Search among crystals of space group Pm-3m for a target Debye temperature

Among 16 crystals of space group Pm-3m, a crystal with a Debye temperature of 249.26 K, to within 30.00 K, was sought. Candidates were calculated one after another with HSE06, using the unnamed plane-wave code. Values of the mean nearest-neighbour distance for each candidate were available from earlier calculations and are listed in the following table.

```
candidate,mean nearest-neighbour distance (Å)
NbV3C4,2.1080
Lu3MgO,2.5568
Y3GaO,2.5364
Y3MgN,2.6422
Cd3PbS4,2.7967
HfTi3CN3,2.1622
MgSc3O,2.4232
Y3AlO,2.5517
La3ScO,2.7771
Ta3NbB4,2.2898
HfNb3CN3,2.2173
ZrV3C4,2.1375
TaV3C4,2.1095
Y3ZnN,2.5844
Sc3CuO,2.3484
Ti3AlC,2.2446
```

Among crystals of space group Pm-3m, a larger mean nearest-neighbour distance had been found mostly to go with a lower Debye temperature in earlier results. The search made use of this trend. The first candidate was Sc3CuO, whose Debye temperature came out as 559.46 K. Being too high, the result led to the choice of Y3MgN, a crystal with a larger mean nearest-neighbour distance of 2.6422 Å, which yielded 385.92 K. To lower the result, a candidate with a larger mean nearest-neighbour distance was selected, namely La3ScO (2.7771 Å). It gave 255.28 K. This result identified the crystal that had been sought, after three runs.